Goal: find the pressure at which WSnO5 (Pm) has a volume per atom of 12.35 Å³, give or take 0.10 Å³. Method: PBE in GPAW. Calculations were possible at 0, 5, 10, 15 and 20 GPa, and at no other settings.

Starting point 0 GPa, result 13.99 Å³. The value so far is too high. Since pressure lowers the volume per atom, the next run goes to 10 GPa, which gives 12.71 Å³. A linear estimate gives about 12.8 GPa. The closest available setting is 15 GPa, with 12.30 Å³. Good enough. The search ends here, after three runs in total.